**On the choice of biaxial strain in the (001) plane for a given strain normal to the plane of Sr2Sb2S3O2 (C2/m)**

The aim is to find the biaxial strain in the (001) plane at which the strain normal to the plane of Sr2Sb2S3O2 (C2/m) reaches 1.371 %, within 0.100 %. This is determined by a series of r2SCAN calculations in the unnamed code. Calculations are available only at the following settings: -2.4, -1.2, +1.2 and +2.4 %.

Starting at +2.4 %, one obtains -1.282 %. So far the value is too low. It is known that a crystal that is stretched in a plane usually gets thinner across it. The search therefore moves to -1.2 %, and the result is 0.698 %.

The last two results, joined by a straight line, point to about -2.4 %. Calculation at the nearest available setting, -2.4 %, returns 1.413 %. This is within the tolerance around the target, and no further runs are needed. The search required three runs in total.